For PdPt4 (R-3m), we look for the share of Pd replaced by Au at which the mean nearest-neighbour distance comes to 2.767 Å, allowing 0.001 Å either way. We use PBEsol in SIESTA for each calculation. The available settings are 0, 33.3, 66.7 and 100 %, and runs can only be done at these values.

At 33.3 %, the first calculation gives 2.758 Å. We are below the target, and one run is not enough to know the direction. So the next run is at 100 %, and it gives 2.768 Å. Good, that lies within the tolerance of the target value. The search ends here.